**Which biaxial strain in the (001) plane gives Al4As3P (Pmm2) the wanted volume per atom**

This section looks for the biaxial strain in the (001) plane at which the volume per atom of Al4As3P (Pmm2) is 21.898 Å³, within 0.030 Å³. All runs use PBEsol in VASP 6.6.1. The accessible settings are limited to -2.4, -1.6, -0.8 and 0 %, and no intermediate values can be run.

The first run, at 0 %, gives 22.274 Å³. Because stretching a crystal usually gives it more volume, a value that is too high indicates which side to search next. The choice is -0.8 %, giving 22.097 Å³. Using a straight line through the last two runs, the estimate is about -1.70 %. The nearest setting, -1.6 %, yields 21.914 Å³. Here the result falls within the tolerance, which concludes the search.

Listed in the following table are all runs, in the order they were made.

| strain (%) | volume per atom (Å³) |
|---|---|
| 0 | 22.274 |
| -0.8 | 22.097 |
| -1.6 | 21.914 |